To find the pressure that brings the density of Al6Sb2As3P (P3m1) to 3.86 g/cm³ (tolerance 0.02 g/cm³), we ran a series of PET-OMat-S calculations in UPET 0.3.1. Within this study, runs can be made at 0, 2, 4 and 6 GPa and at no other setting.

We started at 0 GPa, which gives 3.63 g/cm³. At this stage the result was too low. It is known that pressure raises the density, so 2 GPa was chosen next, giving 3.75 g/cm³. From a straight line through the two most recent points, the target lies at roughly 3.8 GPa. At 4 GPa, the closest setting available, we obtain 3.85 g/cm³. The result agrees with the target of 3.86 g/cm³ within the tolerance, so the search stopped here.